We search 12 crystals that contain silicon for a mean nearest-neighbour distance of 1.8787 Å, within 0.0300 Å, and calculate the mean nearest-neighbour distance for one candidate at a time with PBEsol in Quantum ESPRESSO 7.5.

The following table gives the mean atomic mass for each candidate, which is known before the search.

| candidate | mean atomic mass (u) |
|---|---|
| YAu2Si2 (I4/mmm) | 107.8 |
| Co2NiRuSi8 (P4/mmm) | 41.9 |
| Si2Ge3Sn (Imm2) | 65.5 |
| TiSiO4 (Cmmm) | 23.3 |
| TiWSi4 (Cmme) | 57.3 |
| HfSi3Se8 (C2/m) | 74.5 |
| NbW2Si6 (C222) | 69.9 |
| Ga3Ir4Si (Im-3m) | 125.8 |
| NiPtSi2 (Pmc2_1) | 77.5 |
| Ta2VRu3Si3 (Amm2) | 88.9 |
| SiC (P-6m2) | 20.0 |
| Si2CO6 (C2) | 18.2 |

To choose the next candidate, I rely on earlier results for crystals that contain silicon: those with a higher mean atomic mass mostly have a larger mean nearest-neighbour distance.

The search opens with SiC, which gives 1.7562 Å. To raise the result, we look for a crystal with a higher mean atomic mass. TiSiO4, at 23.3 u, gives 1.8253 Å. Because the result is too low, we move to a higher mean atomic mass and choose Co2NiRuSi8 (41.9 u). Its result is 2.3156 Å. The search toward the target of 1.8787 Å ends without a match. Based on the results and the rule I follow, the mean atomic mass should lie between 23.3 u and 41.9 u, but none of the candidates I have not yet tried falls there. The closest value belongs to TiSiO4: 1.8253 Å.